Using SevenNet at the SevenNet-0 level, I search for the biaxial strain in the (10-10) plane that brings the density of In4CdAs4S (R3m) to 5.11 g/cm³, with a tolerance of 0.01 g/cm³. Calculations were feasible at 0, +0.5, +1 and +1.5 % and at no other setting.

At 0 %, the first calculation yields 5.17 g/cm³. At this point my result was too high. It is known that stretching a crystal usually lowers its density, so the next setting I chose was +0.5 %, and it yielded 5.14 g/cm³. Drawing a straight line through the two most recent results, I place the target at about +1.00 %. The calculation at +1 %, the closest setting available, yields 5.11 g/cm³. This is close enough to 5.11 g/cm³ to meet the tolerance, and I stopped there.

The table below lists all runs described above, in the order in which I performed them.

| strain (%) | density (g/cm³) |
|---|---|
| 0 | 5.17 |
| 0.5 | 5.14 |
| 1 | 5.11 |